We want the volume per atom of SiO2 (C2) at 16.79 Å³, within 0.02 Å³. Calculations with Vashishta in LAMMPS 22 Jul 2025 tell us which strain along [100] under uniaxial stress achieves this. We restrict the search to -2, -1, 0, +1 and +2 %, since these are the only settings at which a run is possible.

Our first setting is +2 %. It gives 17.13 Å³. The value so far is too high. Since stretching a crystal usually gives it more volume, we move to 0 %, which gives 16.90 Å³. A straight line through the last two runs reaches the target at about -1.0 %. The nearest available setting is -1 %, which gives 16.78 Å³. This result meets the target within the tolerance, and the search ends.

We now collect the runs above in one table, keeping the order in which they ran.

```json
[
  {"strain (%)": 2, "volume per atom (Å³)": 17.13},
  {"strain (%)": 0, "volume per atom (Å³)": 16.90},
  {"strain (%)": -1, "volume per atom (Å³)": 16.78}
]
```